**Formation energy among crystals that contain indium**

Out of 9 crystals that contain indium, which one has a formation energy of 0.1178 eV/atom (within 0.0200 eV/atom)? To find out, we calculated the formation energy for the candidates one after the other, using WC in SIESTA.

We already have the mean atomic mass for all candidates. It is given in the following table.

| candidate | structure | mean atomic mass (u) |
|---|---|---|
| In4Sb3N | P-4m2 | 104.82 |
| InAlSb2 | P-4m2 | 96.33 |
| NaIn3 | Cu3Au type | 91.86 |
| YIn2N3 | P-3m1 | 60.09 |
| Lu2Al3In3 | Pmm2 | 96.92 |
| ScInN2 | R3m | 46.95 |
| In2Cu2Se3S | C2 | 78.21 |
| GaIn2SbP2 | P3m1 | 80.51 |
| In3SbAs2 | I-4m2 | 102.68 |

To pick candidates, we used a trend from earlier results for crystals that contain indium. There, a higher mean atomic mass mostly comes with a higher formation energy.

For ScInN2, our first candidate, we get a formation energy of -1.0429 eV/atom. That falls short of the target. Moving to a higher mean atomic mass, we tried In4Sb3N at 104.82 u, which gives 0.1198 eV/atom. This crystal fits the target of 0.1178 eV/atom, and the search ends after two runs.